In this example we ask which of 14 films that contain magnesium has a surface energy of 0.38 J/m², within 0.06 J/m². The surface energy is calculated for one candidate at a time, using PET-OMAD-S in UPET 0.3.1.

The table below lists the mean nearest-neighbour distance of each candidate, as known from earlier calculations.

```
candidate,crystal structure,film,mean nearest-neighbour distance (Å)
Mg3PN(100),Pnma,11.8 Å,2.17
MgPbS2(010),Pmmn,14.2 Å,2.65
MgSc2GeO6(010),P2_1/c,5.3 Å,1.89
Mg2Zn2Te3S(010),Cm,10.6 Å,2.49
MgGeN2(010),Pna2_1,16.6 Å,1.89
MgTa2O6(001),P4_2/mnm,18.4 Å,1.94
MgGeSb2(11-20),P3m1,8.9 Å,2.64
MgZn2CdS4(11-20),P3m1,5.9 Å,2.31
MgScGaO4(11-20),R3m,8.3 Å,1.94
MgZn3HgS5(11-20),R3m,5.8 Å,2.30
MgO(10-10),P6_3/mmc,12.1 Å,2.00
MgCd4Se4S(100),Imm2,4.3 Å,2.51
MgCN2(11-20),P6_3/mmc,4.9 Å,1.44
MgCdSe2(11-20),P3m1,10.7 Å,2.56
```

For films that contain magnesium, earlier results suggest a simple rule: where the mean nearest-neighbour distance is larger, the surface energy is mostly lower. We let this rule guide the search.

The first candidate is Mg3PN(100), with a calculated surface energy of 1.11 J/m². This is too high, so we next choose a crystal with a larger mean nearest-neighbour distance: MgCdSe2(11-20), whose mean nearest-neighbour distance is 2.56 Å. It gives 0.37 J/m². This crystal therefore meets the target of 0.38 J/m², and the search is complete. It took two runs.